**Finding the thickness of a film with (100) faces at which HfSi (Pnma) has the desired mean nearest-neighbour distance**

The aim is to find the thickness of a film with (100) faces at which the mean nearest-neighbour distance of HfSi (Pnma) comes to 2.532 Å, within 0.001 Å. Calculations with MACE-MPA-0 in MACE are used for this. The runs are restricted to the settings 6.8, 10.2, 13.6 and 17 Å. Intermediate values cannot be computed.

The search begins at 17 Å, with a result of 2.547 Å. The first value, obtained at the extreme setting, exceeds the target. Only one side is left open, and the next run, with 10.2 Å, gives 2.538 Å. The change was in the right direction but too small. A run further on, at 6.8 Å, gives 2.532 Å. Since this is within the tolerance, the search is closed, having taken three runs in total.